## Search among crystals of space group R3m by Debye temperature

Calculations with PET-MAD-S 1.6 in UPET are made, candidate by candidate, to find which of 13 crystals of space group R3m reaches a Debye temperature of 371.2 K within 9.0 K.

Earlier calculations give the mean nearest-neighbour distance of every candidate, as listed in the following table.

```
candidate    mean nearest-neighbour distance (Å)
Al5Ga2As5P2                               2.4212
Rb3KZnP2                                  2.8822
AlInAs2                                   2.5001
Mg2Cd2Te3Se                               2.7294
Si9GeSn6                                  2.4594
ZnAlInS4                                  2.3945
In2CS                                     2.2767
NbRe3Te4S4                                2.4954
Zr3HfCN3                                  2.2767
Y2ClF                                     2.5663
TiMoN2                                    1.9483
Cd5TeS4                                   2.5661
Si3Ge3Sn2C2                               2.2017
```

Among crystals of space group R3m, a larger mean nearest-neighbour distance has mostly gone with a lower Debye temperature in earlier results. The choice of candidate is guided by this.

A value of 294.0 K is calculated for the first candidate, Y2ClF. A smaller mean nearest-neighbour distance is sought because the last value is too low. The candidate ZnAlInS4 (2.3945 Å) is taken and gives 310.2 K. With the result too low, In2CS is calculated next, as its mean nearest-neighbour distance of 2.2767 Å is smaller. The value obtained is 291.6 K. A step away from the target is seen for In2CS, against the rule of thumb. The mean nearest-neighbour distance is thus not all that matters. The search is resumed. As the last value lies below the target, Si3Ge3Sn2C2, with a smaller mean nearest-neighbour distance of 2.2017 Å, follows. It yields 372.7 K. The crystal sought is thereby found, and no further candidates are examined.